How to find the strain along [010] under uniaxial stress that gives Si3GeSn2 (Imm2) a wanted density

Using PET-OMat-S in UPET, we calculate the density of Si3GeSn2 (Imm2) at several settings of the strain along [010] under uniaxial stress, looking for the one that gives 4.264 g/cm³ within 0.005 g/cm³. Runs are available at -2, -1, 0, +1 and +2 % and at no other settings.

The first run, at +1 %, gives 4.216 g/cm³. The value so far is too low. We know that stretching a crystal usually lowers its density, so the next setting to try is 0 %. It gives 4.238 g/cm³.

Drawing a straight line through the last two results, we expect the target near -1.2 %. We run at -1 %, the closest setting we can use, and get 4.263 g/cm³. This result is close enough to the target, so the search stops after three runs.

The table below lists every run described above, in the order in which it was made.

| strain (%) | density (g/cm³) |
|---|---|
| 1 | 4.216 |
| 0 | 4.238 |
| -1 | 4.263 |